The question is at which share of Ge replaced by Sb the distance to the site's neighbours of Ge4Se3S (Pm) reaches 2.542 Å, within 0.010 Å. I answered it with rev-vdW-DF2 calculations in Quantum ESPRESSO 7.5. Only the following settings are available for the runs: 0, 6.25, 12.5 and 25 %.

At 25 % the result is 2.813 Å. Too high on the first try, and that try was already at one end of the range. So the remaining candidates all lie on one side, and the next run uses 6.25 %, giving 2.670 Å. The direction was right, but the change was too small. Going further, to 0 %, gives 2.543 Å. That is within the tolerance, so the search stops here.